### A screen of crystals that contain indium for a target volume per atom

The search covers 11 crystals that contain indium. Its aim is a volume per atom of 22.8 Å³, within 0.7 Å³. Each step is one calculation with PET-OMat-S in UPET 0.3.1.

The following table lists each candidate with its mean atomic mass.

<table>
<tr><th>candidate</th><th>structure</th><th>mean atomic mass (u)</th></tr>
<tr><td>ScIn4SbAs5N</td><td>P3m1</td><td>84.55</td></tr>
<tr><td>In4Au3Sn2</td><td>P3m1</td><td>143.07</td></tr>
<tr><td>MnIn4</td><td>Im-3m</td><td>102.84</td></tr>
<tr><td>Y6ScInN8</td><td>C2/m</td><td>50.33</td></tr>
<tr><td>Al2GaIn3N6</td><td>P3m1</td><td>46.02</td></tr>
<tr><td>Ga2InP3</td><td>P3m1</td><td>57.86</td></tr>
<tr><td>In6SbAs5</td><td>Cm</td><td>98.77</td></tr>
<tr><td>AlGa2InP4</td><td>Cm</td><td>50.64</td></tr>
<tr><td>GaIn3Sb4</td><td>Amm2</td><td>112.65</td></tr>
<tr><td>Ga2In2SbP3</td><td>Pmm2</td><td>72.97</td></tr>
<tr><td>GaIn3As3P</td><td>R3m</td><td>83.74</td></tr>
</table>

Earlier results for crystals that contain indium show a trend. Those with a higher mean atomic mass mostly have a larger volume per atom. This guides the choice of candidate. For ScIn4SbAs5N, the first candidate, the volume per atom is 28.1 Å³. The target is lower. Hence Ga2InP3 is tried, whose mean atomic mass is lower at 57.86 u. Its value is 22.7 Å³. With this result the search is complete after two runs. This crystal is the answer.